The question here is which of 10 crystals of space group R-3c has a transverse speed of sound of 1.964 km/s, within 0.100 km/s. The transverse speed of sound is calculated with PET-OMat-S in UPET 0.3.1, one candidate at a time. The candidates and their known mean atomic mass are these:

| candidate | mean atomic mass (u) |
|---|---|
| InBO3 | 34.7 |
| In2S3 | 65.2 |
| Sr3As2 | 82.5 |
| Al2O3 | 20.4 |
| Ga2S3 | 47.1 |
| Ru2O3 | 50.0 |
| LaAlO3 | 42.8 |
| ScBO3 | 20.8 |
| LuBO3 | 46.8 |
| Co3C | 47.2 |

The choice is guided by a trend seen in earlier results for crystals of space group R-3c: a higher mean atomic mass mostly comes with a lower transverse speed of sound.

1. The first candidate is Co3C, and its transverse speed of sound comes out as 3.110 km/s.
2. Since the result is too high, we move to In2S3, whose mean atomic mass of 65.2 u is higher. Its result is 2.154 km/s.
3. The value lies above the target, so the next candidate should have a higher mean atomic mass. We choose Sr3As2 (82.5 u) and obtain 1.986 km/s.

This is the crystal that was sought, so the search ends here.